The aim here is to find the pressure at which the volume per atom of CdPbS2 (P3m1) reaches 29.17 Å³, within 0.07 Å³. This is done with calculations using CHGNet 0.3.0 in the chgnet package. Only a fixed set of settings is available for the runs, namely 0, 0.5, 1, 1.5 and 2 GPa.

The first run, at 0 GPa, gives 29.89 Å³. Because pressure lowers the volume per atom, and the value at this point is too high, it makes sense to move to 0.5 GPa. This run gave 29.53 Å³. A linear estimate from the last two runs gives about 1.00 GPa. The next run is therefore made at 1 GPa, the nearest available setting, and gives 29.15 Å³. This is within the tolerance of the target, so the search ends here.